### Solving for strain along [001] under uniaxial stress: the uniaxial stress of Y2Hf2O7 (Fd-3m)

For Y2Hf2O7 (Fd-3m), we search for the strain along [001] under uniaxial stress at which the uniaxial stress equals -5.187 GPa within 0.500 GPa. All runs use PBE in GPAW 26.7.0. Runs are possible at -2, -1, +1 and +2 %, and at no other setting.

A first run at +1 % returns 2.592 GPa. The current result is too high. We use the fact that more stretching needs more tensile stress and choose -2 % as the next setting. This run gives -5.229 GPa.

With this run the target -5.187 GPa is met within the tolerance. The search is complete after two runs. If we interpolate between the runs, the value reaches exactly -5.187 GPa at about -1.98 %.